Using UPET 0.3.1 at the PET-OMAD-S level, I search 10 crystals of space group Imm2 that contain sulfur for a formation energy of -0.638 eV/atom, with a tolerance of 0.020 eV/atom, calculating one candidate at a time.

I use the known mean atomic mass of the candidates, given below, to guide the search.

| candidate | mean atomic mass (u) |
|---|---|
| Zn3TeSeS | 72.46 |
| Zn3Se2S | 64.36 |
| Hg3SeS2 | 124.14 |
| Hg5Te4S | 154.54 |
| Sc2GeTeSeS2 | 61.89 |
| Zn3Hg2SeS4 | 80.45 |
| Cd3TeSeS | 95.98 |
| Sn2Pb6SeS7 | 111.50 |
| ZnCd4Se2S3 | 76.91 |
| Hg3TeSeS | 140.07 |

Earlier results for crystals of space group Imm2 that contain sulfur show that those with a higher mean atomic mass mostly have a higher formation energy. I use this trend to guide the choice of the next candidate. For the first candidate, Hg3SeS2, the calculation gives -0.190 eV/atom. Too high. A crystal with a lower mean atomic mass comes next, namely ZnCd4Se2S3 at 76.91 u, which gives -0.627 eV/atom. I therefore take this crystal as the one I was looking for, since its result meets the target within the tolerance. In total I made two runs.